Which of 11 crystals of space group P-6m2 that contain selenium has a band gap of 1.1 eV, within 0.1 eV? The band gap is calculated with PBEsol in the unnamed plane-wave code, one candidate at a time. Values of the volume per atom for all candidates were available from earlier calculations and are collected below.

| candidate | volume per atom (Å³) |
|---|---|
| Co2SeS | 12.91 |
| Na2LiCuSe2 | 19.65 |
| Nb4SeS3 | 15.74 |
| Pd2TeSe | 19.47 |
| Zn4Se3S | 21.88 |
| Mg4Se3S | 23.56 |
| Fe2SeS | 12.70 |
| La2HSe2F | 19.74 |
| Pb4Se3S | 34.05 |
| Mg2TeSe | 23.05 |
| La2HSeSF | 18.94 |

Since earlier results for crystals of space group P-6m2 that contain selenium mostly pair a larger volume per atom with a larger band gap, the candidates are chosen accordingly.

1. For the first candidate, Na2LiCuSe2, the band gap comes out as 0.3 eV.
2. Being below the target, this calls for a larger volume per atom. Mg4Se3S, at 23.56 Å³, gives 2.2 eV.
3. From a straight line through the two latest results, the target corresponds to a volume per atom of roughly 21.30 Å³. Among the remaining crystals, Zn4Se3S (21.88 Å³) is closest. Its result is 0.3 eV.
4. A linear estimate from the last two results places the target near a volume per atom of 22.59 Å³. The closest remaining candidate is Mg2TeSe, at 23.05 Å³, with 1.1 eV.

The crystal matches the target value 1.1 eV within the tolerance, which ends the search.